At which biaxial strain in the (0001) plane does the volume per atom of SiGe3 (R3m) reach 20.696 Å³, within 0.040 Å³? Calculations with LDA in CP2K answer this. Runs are available only at -2.25, -1.5, -0.75 and 0 %.

At 0 %, the starting value is 21.194 Å³. -1.5 % is run next, because the value is too high and stretching a crystal usually gives it more volume. It gives 20.679 Å³.

The target, 20.696 Å³, is met within tolerance, and the search ends. An interpolated setting of about -1.450 % would give exactly 20.696 Å³.